The aim here is to find the share of Zr replaced by Pb at which ZrHfCN (R3m) has a lattice parameter a of 3.2770 Å, give or take 0.0020 Å, using calculations with SevenNet-l3i5 in SevenNet 0.13.0. Any answer has to come from a short list, since runs are available at 0, 6.25, 12.5 and 25 % and nowhere in between.

Starting at 12.5 %, we obtain 3.2917 Å. Too high, then. Since one result says nothing about the direction of change, a further run follows at 0 %, producing 3.2737 Å. The runs at 0 % and 12.5 % fall either side of the target, so 6.25 %, lying between them, comes next. The result is 3.2815 Å. The target of 3.2770 Å falls in the gap between two neighbouring settings, 0 % and 6.25 %, and neither result is within the tolerance. The search therefore stops with 0 % as the closest, at 3.2737 Å. Drawing a straight line between the two results suggests the target would be met at about 2.6 %.